## Search among crystals that contain gallium for a given effective hole mass

The task is to find, among 16 crystals that contain gallium, one with an effective hole mass of 1.93 mₑ to within 0.07 mₑ. Candidates are calculated one by one with PBE+D4 in CP2K. Before these calculations, the structures were relaxed with PBEsol. For each candidate, the band gap has already been calculated. The values are as follows.

| candidate | structure | band gap (eV) |
|---|---|---|
| Ga3InC6N12 | R3 | 1.9 |
| ZnGa2S4 | I-4 | 2.4 |
| BaAlGaO3F2 | P-62c | 4.2 |
| AlGa2In3P6 | P31m | 1.0 |
| Al2Ga3P5 | R3m | 1.5 |
| ZnGa2Te4 | I-4 | 1.1 |
| MgAlGaO4 | Imma | 3.9 |
| Al3GaIn8P12 | P1 | 1.1 |
| Al4Ga4SbAs7 | Pm | 0.4 |
| AlGa4InAs2P4 | Cm | 1.2 |
| GaIn5P6 | P3m1 | 0.5 |
| GaIn3C6N12 | R3 | 2.1 |
| AlGaIn6N8 | P3m1 | 0.4 |
| Al2Ga3As5 | R3m | 0.9 |
| Al2Ga3Sb5 | R3m | 0.4 |
| AlGa2N3 | P6_3mc | 2.5 |

Within crystals that contain gallium, earlier work shows that a larger effective hole mass is mostly found together with a larger band gap, and candidates are chosen accordingly.

Starting with Ga3InC6N12, one obtains 1.79 mₑ. The value lies below the target, so ZnGa2S4, whose band gap of 2.4 eV is larger, is calculated next, giving 0.45 mₑ. ZnGa2S4 does not follow the expected tendency: its result moves away from the target, so factors other than the band gap play a part. With the result below the target, BaAlGaO3F2 follows, having a band gap of 4.2 eV, which is larger. Its result is 1.94 mₑ. The result falls within the tolerance of the target, so this is the crystal being sought.